Screening films that contain barium by band gap

Which of 13 films that contain barium has a band gap of 1.34 eV, within 0.20 eV? I calculate the band gap with PBEsol in Quantum ESPRESSO, one candidate at a time. I start from the mean nearest-neighbour distance of each candidate, known from earlier calculations:

```
candidate	crystal structure	film	mean nearest-neighbour distance (Å)
BaPt(11-20)	NiAs type	5.0 Å	2.868
Ba2Sr2P2O(100)	I4/mmm	12.1 Å	2.751
BaCSNCl(010)	P2_1/m	11.4 Å	1.961
Ba5Pb9Sb6(0001)	–	14 Å, Sb at the surface	3.299
Ba2N(10-11)	R-3m	10.1 Å	2.624
BaAl2In2(010)	Imm2	9.5 Å	2.915
BaSrZrTiO6(100)	I-4	8.6 Å	2.057
BaCa2F6(10-10)	P-3m1	3.5 Å	2.226
Ba2PbO4(001)	I4/mmm	19.9 Å	2.289
BaSrZr2O6(100)	I-42m	5.8 Å	2.101
Ba2Ca3Si5(001)	–	10 Å, Ba at the surface	2.731
Ba2YTaO6(110)	Fm-3m	8.9 Å	2.142
Ba2LaNbO6(010)	C2/m	9.1 Å	2.149
```

Within films that contain barium, the earlier data show that a larger mean nearest-neighbour distance usually means a smaller band gap. This guides which crystal I look at next. My first calculation is for BaCa2F6(10-10), and it gives 5.93 eV. To bring the value down, I go to a crystal with a larger mean nearest-neighbour distance: BaAl2In2(010) (2.915 Å). It gives 0.00 eV. The linear estimate from the last two results is a mean nearest-neighbour distance of about 2.759 Å. Among the remaining crystals, Ba2Sr2P2O(100) with 2.751 Å is nearest, and its result is 0.00 eV. That is too low, so I turn to a crystal with a smaller mean nearest-neighbour distance: Ba2N(10-11), whose mean nearest-neighbour distance is 2.624 Å. It gives 0.00 eV. To bring the value up, I go to a crystal with a smaller mean nearest-neighbour distance: Ba2PbO4(001) (2.289 Å). It gives 1.36 eV. So this is the crystal the search was after, and I stop here.